The question here is which of 11 crystals that contain silicon has a maximum zone-centre phonon frequency without LO shift of 1078.49 cm⁻¹, within 30.00 cm⁻¹, where the maximum zone-centre phonon frequency without LO shift is calculated with MACE-MPA-0 in MACE one candidate at a time. Below, each candidate is shown with its mean atomic mass, known beforehand.

<table>
<tr><th>candidate</th><th>mean atomic mass (u)</th></tr>
<tr><td>Ti2NiIrSi2 (Pmn2_1)</td><td>67.14</td></tr>
<tr><td>SiGeO4 (P6_3)</td><td>27.45</td></tr>
<tr><td>Ba2Si3 (Imm2)</td><td>71.78</td></tr>
<tr><td>Al2SiGeO7 (Cm)</td><td>24.24</td></tr>
<tr><td>Si3Ge2PbC2 (Cm)</td><td>57.59</td></tr>
<tr><td>NdCoAuSi3 (P-6m2)</td><td>80.73</td></tr>
<tr><td>Nb2PtSi2 (Immm)</td><td>87.41</td></tr>
<tr><td>Co3NiSi3Ge (R3)</td><td>49.05</td></tr>
<tr><td>HfSi4C5 (R3m)</td><td>35.09</td></tr>
<tr><td>Mg2SiGeO6 (Cc)</td><td>24.53</td></tr>
<tr><td>Si3Ge4Sn (P-43m)</td><td>61.69</td></tr>
</table>

The choice is guided by a pattern seen in earlier results for crystals that contain silicon: a higher mean atomic mass mostly comes with a lower maximum zone-centre phonon frequency without LO shift.

A first calculation for Mg2SiGeO6 gives a maximum zone-centre phonon frequency without LO shift of 985.17 cm⁻¹. Below target. A candidate with a lower mean atomic mass is taken: Al2SiGeO7, mean atomic mass = 24.24 u, giving 1081.33 cm⁻¹. This crystal therefore fulfils the search, which ends after two runs.